**Target density of CoNi2Pd (Pmm2): scan over biaxial strain in the (010) plane**

Calculations with PET-OMat-S in UPET 0.3.1 were run for CoNi2Pd (Pmm2) to find the biaxial strain in the (010) plane giving a density of 10.02 g/cm³, within 0.03 g/cm³. Runs could be carried out only at -2.4, -1.2, 0, +1.2 and +2.4 %.

The search began with a run at 0 % and a result of 9.70 g/cm³.

Because stretching a crystal usually lowers its density, a value that was too low pointed towards -2.4 %. The run at -2.4 % gave 10.02 g/cm³. With this result inside the tolerance, the search was complete after two runs.